The task is to find which of 13 sheets that contain selenium has an electron affinity of 5.167 eV, within 0.060 eV. We shall calculate the electron affinity with LDA in SIESTA, taking one candidate after another. The crystal structures used here had already been relaxed with PBE+D3(BJ), which is a different method.

Before we begin, it helps to look at the band gap of each candidate, known from earlier calculations.

| candidate | form | band gap (eV) |
|---|---|---|
| MoSeS | 4 layers | 0.6 |
| Bi3SbTe3Se3 | single layer | 0.5 |
| Zr2HfSe6 | 2 layers | 0.3 |
| Bi2Se3 | 3 layers | 0.4 |
| ZrSe3 | single layer | 0.2 |
| GeSn3Se7S | 2 layers | 0.3 |
| MoSe2 | 2 layers | 1.1 |
| ZrSnSe3S | single layer | 0.7 |
| InSe | 4 layers | 1.2 |
| Mo2SeS3 | single layer | 1.7 |
| Pt3Se4S2 | 2 layers | 0.4 |
| SnSe2 | 3 layers | 0.5 |
| ZrHfSnSe6 | single layer | 0.3 |

Earlier results for sheets that contain selenium show that those with a larger band gap mostly have a smaller electron affinity. We use this to guide our choice.

The search starts with SnSe2, for which we obtain 5.555 eV. Too high. Following the rule of thumb, we move to a larger band gap and try ZrSnSe3S (0.7 eV), which gives 5.486 eV. Fitting a straight line to the last two results, we expect the target near a band gap of 1.6 eV. We try Mo2SeS3, the nearest remaining candidate at 1.7 eV, and get 4.245 eV. The last two results define a straight line that reaches the target at a band gap of about 1.0 eV. MoSe2, with 1.1 eV, is the closest of the remaining crystals, and it gives 4.301 eV. It is worth pausing to see why we stop here. The guiding rule, together with what we have calculated, tells us that band gap ought to lie between 0.7 eV and 1.1 eV. When we check the remaining candidates, none of them does. The best result we obtained was for ZrSnSe3S, at 5.486 eV, after four runs in all.